At which pressure does the lattice parameter a of Ti3V2N5 (R-3m) come to 2.8999 Å, within 0.0030 Å? This is determined with PBEsol in VASP 6.6.1. No settings other than 0, 5, 10, 15 and 20 GPa were considered in the runs.

A first run at 0 GPa gives 2.9407 Å. It is known that pressure usually shortens the lattice parameters. As the current value is too high, 5 GPa is run next and gives 2.9256 Å. Linear estimation from the last two results gives about 13.5 GPa. At 15 GPa, the nearest setting available, 2.8982 Å is obtained. The target of 2.8999 Å is met within the tolerance, and the search is stopped.